### Candidates for a given formation energy among crystals of space group Cm

Among 10 crystals of space group Cm, a crystal with a formation energy of -2.234 eV/atom, within 0.080 eV/atom, is sought. Candidates are calculated one after the other with AM05 in SIESTA.

Below, the candidates are listed together with their volume per atom, known from earlier calculations.

```
candidate     volume per atom (Å³)
Ga6In2SbAsP6                23.216
Al2GaInO6                   10.466
GaIn2AsP2                   25.009
Al2In3BAs6                  24.123
MgZnO2                      12.040
MgZn4HgO6                   12.789
Zr2TaNbN4                   11.089
Al2In3BN6                   12.052
Al2In3BP6                   21.400
InAlSb2                     25.152
```

For crystals of space group Cm, it is known from earlier results that a larger volume per atom mostly goes with a higher formation energy. Candidates are chosen with this in mind. A first calculation was made for Ga6In2SbAsP6, giving -0.272 eV/atom. That is too high, so the next candidate should have a smaller volume per atom: Al2GaInO6, with a volume per atom of 10.466 Å³. It gives -2.275 eV/atom. With this result, the crystal sought is identified, and the search is stopped.